At which biaxial strain in the (0001) plane does the volume per atom of Ga4TeSe3 (P3m1) reach 26.6 Å³, within 0.1 Å³? This was determined with RPBE+D3 calculations in GPAW. Only the settings -3, -2, -1 and 0 % were accessible in the calculations.

The search begins at 0 %, where the result is 27.0 Å³. So far the result is too high, and stretching a crystal usually gives it more volume. The search therefore moves to −2 %, where the value is 26.2 Å³. Joining the last two runs by a straight line gives an estimate of about −1.0 %, and the closest setting that can be used, −1 %, gives 26.6 Å³. The result meets the target of 26.6 Å³ within the tolerance, which ends the search.